### Pressure needed to reach a target band gap in CaF2 (fluorite)

We look for the pressure at which the band gap of CaF2 (fluorite) equals 7.10 eV, allowing a tolerance of 0.03 eV. The answer comes from calculations with PBEsol in the unnamed plane-wave code. For this question, results exist at -2, -1, 0, 0.3, 0.7, 1.5, 3, 5, 7.5 and 10 GPa only.

Run one is made at 0 GPa. It gives 7.25 eV.

Too high so far. A second point is needed to see the direction, and the run at 0.7 GPa gives 7.29 eV.

The last two results, joined by a straight line, reach the target at about -2.63 GPa. Taking the nearest available setting, -2 GPa, gives 7.11 eV.

This is close enough to 7.10 eV to stop, after three runs in total.